The aim is to find the biaxial strain in the (001) plane at which Ta3N5 (Cmcm) has a mean nearest-neighbour distance of 1.9843 Å, within 0.0030 Å. Method: PBE in VASP 6.6.1. Runs are possible only at the following settings: -3.6, -2.4, -1.2 and 0 %.

Starting at -1.2 % gives 1.9931 Å.
The current value is too high. It is known that stretching a crystal usually moves its atoms apart. This points to -2.4 %, and the run there gives 1.9785 Å.
The search ends without a match. The target of 1.9843 Å falls between the results for -2.4 % and -1.2 %, which are adjacent settings, and both miss the tolerance. -2.4 % comes closest at 1.9785 Å. Linear interpolation puts the target near -1.9 %.